**Looking for the share of Nb replaced by Ti that gives Nb6AsP5 (C2) the wanted lattice parameter c**

Goal for Nb6AsP5 (C2): find the share of Nb replaced by Ti at which its lattice parameter c reaches 7.5149 Å, within 0.0020 Å. We calculate this with PBE in CP2K 2026.2. The available settings are limited to 0, 5.56, 8.33 and 16.67 %, and the answer must be sought among these.

At 0 % the first run comes out at 7.5387 Å. Since the first run already used an extreme setting and its value was too high, the search can only move one way. 8.33 % is next and gives 7.5151 Å. This falls within the tolerance of the target, and the search ends after two runs.